For 9 crystals with the half-Heusler structure, LAK calculations in VASP determine the Fermi velocity one crystal at a time until one matches 6.68 ×10⁵ m/s within 0.20 ×10⁵ m/s.

The following table gives the known mean atomic mass for all candidates.

| candidate | mean atomic mass (u) |
|---|---|
| AlCoNi | 48.20 |
| TaNiSi | 89.24 |
| MgPtSb | 113.72 |
| TiAlMo | 56.93 |
| NbNiSi | 59.89 |
| MgAuN | 78.43 |
| ZnAuAs | 112.42 |
| AlCoRu | 62.33 |
| TiCuMo | 69.12 |

Among crystals with the half-Heusler structure, a higher mean atomic mass mostly goes with a higher Fermi velocity, according to earlier results. The search uses this to pick candidates.

MgPtSb comes first and gives a Fermi velocity of 8.41 ×10⁵ m/s. To bring the value down, the next candidate is TaNiSi, with a lower mean atomic mass of 89.24 u. It gives 4.13 ×10⁵ m/s. Too low, so we choose ZnAuAs, whose mean atomic mass is higher at 112.42 u. Its result is 7.76 ×10⁵ m/s. The results so far and the search rule suggest that the wanted crystal should have a mean atomic mass between 89.24 u and 112.42 u. No untried candidate falls in this range, so the search stops here. Across three runs, the closest value is 7.76 ×10⁵ m/s, for ZnAuAs.